The task in this exercise is to find the pressure that brings the mean nearest-neighbour distance of Al3GaB2N6 (P3m1) to 1.7183 Å, to within 0.0010 Å, using PET-MAD-S 1.6 as implemented in UPET. Calculations are available only at the following settings: 0, 4, 8 and 12 GPa.

To start, we try 0 GPa, which gives 1.7261 Å.

Physics tells us that pressure usually brings the atoms closer together. With the current value too high, the search moves to 4 GPa, which gives 1.7177 Å. We have reached the target of 1.7183 Å within the tolerance, so we stop.